**Finding the shear strain between [001] and [110] that gives CaF2 (fluorite) the wanted mean nearest-neighbour distance**

The question addressed here is at which shear strain between [001] and [110] the mean nearest-neighbour distance of CaF2 (fluorite) reaches 2.328 Å, within 0.001 Å, and calculations with the unnamed code at the r2SCAN level are used to answer it. It should be kept in mind that the available settings are limited to 0, +1.12, +2.25 and +3.38 %.

At 0 %, the initial calculation yields 2.355 Å.

A value that is too high at the very end of the range leaves only the settings on one side to be tried, and the search accordingly moved to +2.25 %, where the result was 2.338 Å.

A linear estimate based on the two latest runs gives roughly +3.6 %, and the calculation at the closest available setting, +3.38 %, returns 2.329 Å.

The result is therefore close enough to the target, and the search concluded after three runs.